We determine the biaxial strain in the (0001) plane at which the density of Co2Cu (CdI2 type) reaches 8.80 g/cm³, within 0.03 g/cm³, using PET-OMat-S calculations in UPET. Calculations are available only at -1.5, 0, +1.5 and +3 %.

Starting at 0 %, we obtain 8.99 g/cm³.
The value so far is too high. Since stretching a crystal usually lowers its density, the next run used +3 %, which gave 8.63 g/cm³.
A straight line through the last two runs reaches the target at about +1.6 %. The nearest available setting, +1.5 %, gives 8.80 g/cm³.
The target of 8.80 g/cm³ is thus met within the tolerance, and the search stops here.